Finding the share of Ni replaced by Ru at which NiSi2 (fluorite) has the desired volume per atom

This search concerns NiSi2 (fluorite): which share of Ni replaced by Ru brings its volume per atom to 14.79 Å³, within 0.10 Å³? Each run is a calculation with PET-OMat-S in UPET. The runs are restricted to the settings 0, 25, 50, 75 and 100 %. Intermediate values cannot be computed.

Starting at 25 %, the result is 13.76 Å³. The value is too low, but a single run does not indicate the direction. A second run at 75 % gives 14.82 Å³. This is within the tolerance, and the search ends here.